Goal: find the biaxial strain in the (010) plane at which the volume per atom of TiO2 (Pbca) reaches 10.679 Å³, within 0.010 Å³. Calculated with Buckingham in LAMMPS 22 Jul 2025. We can compute at -1.6, -0.8, 0, +0.8 and +1.6 % and at no other settings.

Run 1, at 0 %, gives 10.566 Å³.

The result is too low. From physics, stretching a crystal usually gives it more volume. So the search goes to +0.8 %. It gives 10.620 Å³.

From a straight line through the last two results: about +1.67 %. Nearest setting, +1.6 %, gives 10.674 Å³.

Close enough to 10.679 Å³. Search done after three runs.

Run list, oldest first:

| strain (%) | volume per atom (Å³) |
|---|---|
| 0 | 10.566 |
| 0.8 | 10.620 |
| 1.6 | 10.674 |